Goal: among 8 crystals that contain terbium, find one with a volume per atom of 13.2 Å³ (tolerance 0.4 Å³). Each candidate is calculated separately in VASP at the PBE level. The mean atomic mass, already known, is listed for each candidate:

```json
[
  {"candidate": "TbNi9Ge2", "structure": "I4_1/amd", "mean atomic mass (u)": 69.37},
  {"candidate": "Tb2Fe17C", "structure": "C2/m", "mean atomic mass (u)": 63.96},
  {"candidate": "Tb2Ni7Si3", "structure": "P6/mmm", "mean atomic mass (u)": 67.75},
  {"candidate": "TbFe4Ni6Si2", "structure": "P4/nmm", "mean atomic mass (u)": 60.82},
  {"candidate": "Tb5Dy3Al3Fe", "structure": "P6_3mc", "mean atomic mass (u)": 118.25},
  {"candidate": "Tb3Mn8Sn4", "structure": "P6_3mc", "mean atomic mass (u)": 92.74},
  {"candidate": "TbTmNiSb2", "structure": "P6_3mc", "mean atomic mass (u)": 126.01},
  {"candidate": "Tb3Ni7B2", "structure": "P6_3/mmc", "mean atomic mass (u)": 75.77}
]
```

Choice of candidate uses a trend from earlier results: among crystals that contain terbium, those with a higher mean atomic mass mostly have a larger volume per atom. The first calculation, for Tb5Dy3Al3Fe, gives 25.8 Å³. The result is above target. Next comes Tb2Fe17C, whose mean atomic mass is lower at 63.96 u, and it gives 13.1 Å³. Close enough to 13.2 Å³, so this crystal is the answer. Stopped after two runs.